**Search among crystals that contain gallium for a given band gap**

Out of 15 crystals that contain gallium, I want one whose band gap comes to 1.71 eV within 0.10 eV. The calculations use SCAN in VASP 6.6.1, and I do them for one candidate at a time. Before these calculations, all structures had been relaxed with PBEsol. For each candidate I already have the mean atomic mass:

| candidate | mean atomic mass (u) |
|---|---|
| ScGaN2 (Cm) | 36 |
| GaCoCu2 (Heusler) | 64 |
| Y2GaRe4GeC2 (Amm2) | 109 |
| AlGaSbP (Pmm2) | 62 |
| Cs2LiGaCl6 (Fm-3m) | 56 |
| Sc3GaO6 (R-3) | 30 |
| GaInSb2 (P3m1) | 107 |
| GaAgHg2S4 (Pmn2_1) | 88 |
| GaInO3 (R32) | 47 |
| GaInSbAs (P2) | 95 |
| GaAgSO (R3m) | 56 |
| Hf5GaSn3 (P6_3/mcm) | 146 |
| Al2Ga3As2P3 (R3m) | 51 |
| Zn2GaCuS4 (I-42m) | 49 |
| GaAlSb2 (R3m) | 85 |

Earlier results for crystals that contain gallium show that those with a higher mean atomic mass mostly have a smaller band gap. This relation guides the choice among the candidates.

Starting with GaCoCu2, I obtain a band gap of 0.00 eV.

The value lies below the target, which points to a lower mean atomic mass. The next candidate is Sc3GaO6, with 30 u, and it yields 4.86 eV.

A linear estimate from the last two results points to a mean atomic mass near 52 u. The closest remaining crystal is Al2Ga3As2P3, at 51 u, which gives 1.49 eV.

Linear estimate from the last two results: a mean atomic mass of about 50 u. Nearest remaining candidate: Zn2GaCuS4, with 49 u. Result: 1.75 eV.

The result meets the target value 1.71 eV, so this is the crystal I was looking for.